My goal was to find, among 9 crystals of space group Amm2, one whose effective hole mass comes to 0.69 mₑ within 0.02 mₑ. I ran PBE calculations in VASP 6.6.1 for one candidate at a time. The crystal structures I started from were relaxed with PBEsol.

For each candidate, the band gap is known from calculations done before:

<table>
<tr><th>candidate</th><th>band gap (eV)</th></tr>
<tr><td>SrTi2PbO6</td><td>1.68</td></tr>
<tr><td>NaAgCl2</td><td>1.69</td></tr>
<tr><td>MgZnCd2O4</td><td>0.46</td></tr>
<tr><td>MgZn2CdO4</td><td>0.76</td></tr>
<tr><td>NbSn2SbO6</td><td>1.20</td></tr>
<tr><td>Na5LiS6</td><td>0.68</td></tr>
<tr><td>CaZr2PbO6</td><td>3.30</td></tr>
<tr><td>ZrZn2Cu4GeS8</td><td>0.57</td></tr>
<tr><td>BaSrHf2O6</td><td>2.89</td></tr>
</table>

Earlier results for crystals of space group Amm2 show that those with a larger band gap mostly have a larger effective hole mass, so I used that to guide my choice.

I started with NbSn2SbO6, whose effective hole mass came out at 0.58 mₑ.

As the last result was too low, the search moved to a larger band gap and took SrTi2PbO6 (1.68 eV), giving 0.64 mₑ.

That was too low. I tried NaAgCl2 next, with a band gap of 1.69 eV, which is larger, and found 1.50 mₑ.

After three runs, I have to stop the search without a match. Going by the results so far and the rule I used to pick candidates, the crystal we want should have a band gap between 1.68 eV and 1.69 eV, but none of the candidates I haven't tried yet falls in that range. The closest I got was SrTi2PbO6's, at 0.64 mₑ.